This record asks which of 8 point defects in crystals that contain zinc has a maximum gap near the Fermi level of 1.32 eV, to within 0.06 eV. The maximum gap near the Fermi level is calculated for one candidate at a time with r2SCAN in the unnamed plane-wave code.

For each candidate, the distance to the site's neighbours is already known from earlier calculations and is given here.

| candidate | crystal structure | defect | mean distance to neighbours (Å) |
|---|---|---|---|
| Zn2CdSe3 | P3m1 | Ga-doped, cell of 36 atoms | 2.55 |
| Zn4SiSnO8 | F-43m | H-doped, cell of 56 atoms | 1.50 |
| ZnWO4 | P2/c | 6.25% N | 2.05 |
| Ba3ZnN2O | P4/mmm | Ge-doped, cell of 28 atoms | 2.20 |
| MgZnO2 | P4/mmm | Al-doped, cell of 32 atoms | 1.98 |
| ZnCu2SiTe4 | I-42m | Au-doped, cell of 32 atoms | 2.71 |
| ZnAg2SiO4 | Pc | In-doped, cell of 32 atoms | 2.06 |
| ZnCu2GeS4 | Pmn2_1 | 25% Ga | 2.30 |

The choice was guided by earlier results for point defects in crystals that contain zinc: where the distance to the site's neighbours is larger, the maximum gap near the Fermi level is mostly smaller. First candidate: Ge-doped Ba3ZnN2O, 0.63 eV. The value is below the target, so Al-doped MgZnO2 is chosen for its smaller distance to the site's neighbours of 1.98 Å. Its result is 2.20 eV. Taking the last two results as points on a straight line places the target at a distance to the site's neighbours near 2.10 Å. With 2.06 Å, In-doped ZnAg2SiO4 is the nearest remaining candidate. It gives 0.82 eV. Draw a straight line through the last two results. It reaches the target near a distance to the site's neighbours of 2.03 Å. The closest remaining candidate is ZnWO4 with 6.25% N (2.05 Å), and it gives 1.36 eV. The result lies within the tolerance, which makes this the crystal being looked for.